# Target minimum direct gap of MgCdS2 (P3m1): search over thickness of a film with (11-20) faces

At which thickness of a film with (11-20) faces does the minimum direct gap of MgCdS2 (P3m1) reach 3.250 eV, within 0.010 eV? Calculations with HSE06@PBE in GPAW answer this. The structures used here were relaxed with r2SCAN in advance. Calculations can be run at 6.1, 8.1, 10.2 and 12.2 Å only.

At 10.2 Å the result is 3.316 eV. Too high, with no direction known from one run. A second run at 8.1 Å yields 3.458 eV. The result moved away from the target, so 12.2 Å, on the other side, is next: 3.249 eV. This is within the tolerance. The search is complete after three runs.